Identification of a crystal of prescribed maximum zone-centre phonon frequency without LO shift among crystals that contain cadmium

Which of 11 crystals that contain cadmium has a maximum zone-centre phonon frequency without LO shift of 297.5 cm⁻¹, within 20.0 cm⁻¹? The maximum zone-centre phonon frequency without LO shift is calculated with MACE-MPA-0+D3(BJ) in MACE 0.3.16, one candidate at a time.

Values of the bulk modulus are available for all candidates from earlier calculations. They are set out in the following table.

\begin{tabular}{lrr}
\hline
candidate & structure & bulk modulus (GPa) \\
\hline
CdHgSeS & R3m & 49.82 \\
Zn2Cd4SeS5 & P3m1 & 58.27 \\
Al2CdSnO6 & P-3m1 & 119.55 \\
AlCd2CuTe4 & I-42m & 46.89 \\
BeCd2HgSe4 & Pmm2 & 52.98 \\
Cd4HgSe5 & P6\_3mc & 44.02 \\
ZnCdGeO4 & Pmma & 147.52 \\
Mg3Zn4CdO8 & Pm & 124.40 \\
Sc2Zn2CdO6 & R3m & 131.57 \\
MgCdCl4 & C2/m & 25.22 \\
Mg2ZnCdO4 & P3m1 & 115.30 \\
\hline
\end{tabular}

In earlier results for crystals that contain cadmium, the bulk modulus and the maximum zone-centre phonon frequency without LO shift mostly rise together: a higher bulk modulus is accompanied by a higher maximum zone-centre phonon frequency without LO shift. The choice of candidates follows this trend. The first candidate is Zn2Cd4SeS5, and its maximum zone-centre phonon frequency without LO shift comes out as 320.3 cm⁻¹. The value exceeds the target. Next, BeCd2HgSe4 is chosen for its lower bulk modulus (52.98 GPa), and 473.7 cm⁻¹ is obtained. For BeCd2HgSe4, the rule of thumb fails, as the result departs from the target. Other factors besides the bulk modulus must play a part, and the search proceeds. Since the result is too high, a lower bulk modulus is required. The candidate MgCdCl4 (25.22 GPa) gives 286.1 cm⁻¹. The target, 297.5 cm⁻¹, is met by this crystal, which is therefore the one sought.